Here we search for the pressure that gives MgAlGaSe4 (I-4) a density of 4.14 g/cm³, with a tolerance of 0.02 g/cm³, by running r2SCAN calculations in the unnamed code. Runs are available at 0, 1, 2 and 4 GPa and at no other settings.

The first run, at 2 GPa, gives 4.24 g/cm³. The value so far is too high. We know that pressure raises the density, so the next setting to try is 0 GPa. It gives 4.04 g/cm³.

A linear estimate from the last two runs points to about 1.0 GPa. The nearest setting available is 1 GPa, and there the result is 4.15 g/cm³. This is within the tolerance of the target, so the search ends here after three runs.